Using UPET 0.3.1 with PET-OMat-S, transverse speed of sound is calculated candidate by candidate to find which of 11 crystals that contain tantalum reaches 3.08 km/s within 0.08 km/s.

Earlier calculations give the mean nearest-neighbour distance of each candidate, as listed below.

```
candidate     structure  mean nearest-neighbour distance (Å)
Ta4AsP3              C2                                 2.54
TaInPt     half-Heusler                                 2.71
HfTaN                Pm                                 2.19
TaW2N3              R32                                 2.21
TiTaMoP3           P3m1                                 2.50
Ti3TaCu2         P4/mmm                                 2.73
TaNbAs2              Cm                                 2.63
TiTaNbC3           I4mm                                 2.18
TaVW2              P2/m                                 2.71
Hf3TaSi8           C222                                 2.60
HfTaVC3            P3m1                                 2.19
```

The choice of candidates relies on a trend from earlier results for crystals that contain tantalum: a larger mean nearest-neighbour distance mostly goes with a lower transverse speed of sound.

For HfTaVC3, the first candidate, the calculated transverse speed of sound is 4.03 km/s.

Next is TiTaMoP3, whose mean nearest-neighbour distance of 2.50 Å is larger. Its result is 3.79 km/s.

A larger mean nearest-neighbour distance is needed, and TaInPt (2.71 Å) is calculated next, returning 2.05 km/s.

A straight line through the last two results puts the target at a mean nearest-neighbour distance of about 2.59 Å. Closest among those left is Hf3TaSi8 (2.60 Å), which gives 3.48 km/s.

Next comes TaNbAs2, whose mean nearest-neighbour distance of 2.63 Å is closest to the linear estimate of 2.63 Å. Its result is 3.01 km/s.

This crystal is the one sought, and the search ends after five runs.